Calculations with PET-OMat-S in UPET were made for one candidate after another, to find among 10 crystals of space group P2 that contain oxygen one with a transverse speed of sound of 3.3 km/s within 0.1 km/s. The known values of mean atomic mass for the candidates were:

```
candidate,mean atomic mass (u)
HfTiNbMoO8,45.3
HfV2WO8,49.4
Fe2WMoO8,43.3
MgHgW2O8,60.0
Hf2WGeO8,61.8
MgCdW2O8,52.7
MgZnTe2O8,39.4
TiV2WO8,38.5
HfTi2MoO8,41.5
MgZnW2O8,48.8
```

Earlier results for crystals of space group P2 that contain oxygen had shown that those with a higher mean atomic mass mostly had a lower transverse speed of sound. This guided the choice of candidates.

First, Fe2WMoO8 was calculated, giving 2.7 km/s. The value lay below the target. TiV2WO8, with a lower mean atomic mass of 38.5 u, was calculated next and gave 3.7 km/s. A linear estimate through the last two results suggested a mean atomic mass near 40.4 u. The nearest remaining candidate, MgZnTe2O8 at 39.4 u, yielded 3.3 km/s. The result matched the target of 3.3 km/s within the tolerance, so this crystal was the one sought.